At which strain along [010] under uniaxial stress does the volume per atom of Sc2In2P3F3 (C2) reach 20.39 Å³, within 0.01 Å³? We answer this with r2SCAN calculations in VASP. Our setup supports runs at -3, -1.5, 0, +1.5 and +3 % only.

A first run at 0 % returns 20.35 Å³. The value so far is too low. Since stretching a crystal usually gives it more volume, the search moves to +1.5 %, which gives 20.39 Å³. This lies within the tolerance of the target, so the search ends here.